Which of the crystals that contain silicon has the wanted density

Which of 10 crystals that contain silicon has a density of 5.24 g/cm³, within 0.08 g/cm³? The density is calculated with GFN1-xTB in tblite 0.8.0, one candidate at a time.

For every candidate, the mean atomic mass is already known:

| candidate | structure | mean atomic mass (u) |
|---|---|---|
| ZrSi4C5 | I-4 | 26 |
| Si3Ge4Sn | Pmm2 | 62 |
| Si2Ge3 | R3m | 55 |
| Co4Si3Ge | R3 | 49 |
| HfSi4C5 | R3m | 35 |
| ZrSi5C6 | P31m | 25 |
| Si7SnC8 | Cm | 26 |
| Si3C | Pmma | 24 |
| SiSn5 | P3m1 | 104 |
| Si7Sn3 | R3m | 55 |

Earlier results for crystals that contain silicon show a pattern. Those with a higher mean atomic mass mostly have a higher density. That helps steer the search.

The first calculation is for ZrSi4C5. It yields 3.62 g/cm³.

That is too low, so the next candidate should have a higher mean atomic mass. The choice is Si2Ge3, whose mean atomic mass is 55 u. It gives 3.91 g/cm³.

The result falls short. We turn to a crystal with a higher mean atomic mass: Si3Ge4Sn, at 62 u. Its result is 4.25 g/cm³.

The result is too low. The next pick is SiSn5, with a higher mean atomic mass of 104 u. It returns 5.39 g/cm³.

Here the search comes to an end. The results and the guiding rule suggest that the mean atomic mass of the wanted crystal lies between 62 u and 104 u. Every untried candidate lies outside that range. The best result, 5.39 g/cm³, belonged to SiSn5. That closes the search after four runs.